The aim is to find the biaxial strain in the (001) plane at which the volume per atom of In2AsP (P-4m2) reaches 26.47 Å³, within 0.06 Å³. This is determined with PBEsol calculations in SIESTA. Runs are available at -2.4, -1.2, 0, +1.2 and +2.4 % and at no intermediate or further settings.

At -1.2 %, the first calculation gives 26.81 Å³. So far the result is too high. From physics, stretching a crystal usually gives it more volume. Accordingly, -2.4 % was run next, and it gave 26.50 Å³. This meets the target within the tolerance. The search stops here, with two runs made in total.